# GaSb (wurtzite): finding the biaxial strain in the (0001) plane that gives a chosen mean nearest-neighbour distance

We seek the biaxial strain in the (0001) plane at which the mean nearest-neighbour distance of GaSb (wurtzite) comes to 2.674 Å, within 0.001 Å. Each run is a calculation with PBEsol in SIESTA. The available runs are limited to 0, +1.2, +2.4 and +3.6 %.

At 0 %, the calculation yields 2.661 Å.
The value so far is too low. It is known that stretching a crystal usually moves its atoms apart. The next setting is therefore +1.2 %, on the side this points to. It gives 2.675 Å.
The result falls within the tolerance around the target. The search is complete after two runs.
By interpolation, a value of precisely 2.674 Å corresponds to about +1.11 %.